### Finding the biaxial strain in the (0001) plane that gives MoS2 (P6_3/mmc) the required minimum direct gap

This search finds the biaxial strain in the (0001) plane that brings the minimum direct gap of MoS2 (P6_3/mmc) to 1.88 eV, with a tolerance of 0.02 eV. All runs were done with LDA in FLEUR MaX-R8.1. Structural relaxation was done separately, with PBE+D3(BJ), ahead of the calculations reported here. Only the settings -1.5, 0, +1.5 and +3 % can be used here, so any value in between has to be judged from these runs.

We start at +3 %. This gives 1.39 eV.

We began at the edge of the range of settings, and the value fell short. The search can only continue on the remaining side, and the next candidate is +1.5 %, giving 1.54 eV.

From a linear estimate through the last two points, the target should be reached at roughly −1.9 %. Running at the nearest setting, −1.5 %, gives 1.88 eV.

That meets the target within the tolerance, which ends the search after three runs.

The table below lists all runs described above, in the order in which they were made.

<table>
<tr><th>strain (%)</th><th>minimum direct gap (eV)</th></tr>
<tr><td>3</td><td>1.39</td></tr>
<tr><td>1.5</td><td>1.54</td></tr>
<tr><td>−1.5</td><td>1.88</td></tr>
</table>